### Tuning the volume per atom of NbWMoSi6 (Imm2) through the pressure

For NbWMoSi6 (Imm2), the pressure is varied until the volume per atom reaches 13.785 Å³ within 0.030 Å³, with each run calculated by PBE in CP2K. The choice is limited to 0, 2, 4 and 8 GPa, because runs were possible only at these settings.

We start at 0 GPa, which gives 14.007 Å³. Up to this point the value was too high. It is known that pressure lowers the volume per atom, so the search moved to 2 GPa and obtained 13.867 Å³. From a straight line through the last two runs, the target should be reached near 3.2 GPa. The run at 4 GPa, the nearest available setting, gives 13.733 Å³. No available setting meets the target. The results for 2 GPa and 4 GPa enclose 13.785 Å³, yet both lie outside the tolerance. Of these, 4 GPa comes closest with 13.733 Å³. Interpolating in a straight line gives about 3.2 GPa for the setting that would match.

For reference, the runs above are listed in the table below in the order they were performed.

```
pressure (GPa)  volume per atom (Å³)
0                             14.007
2                             13.867
4                             13.733
```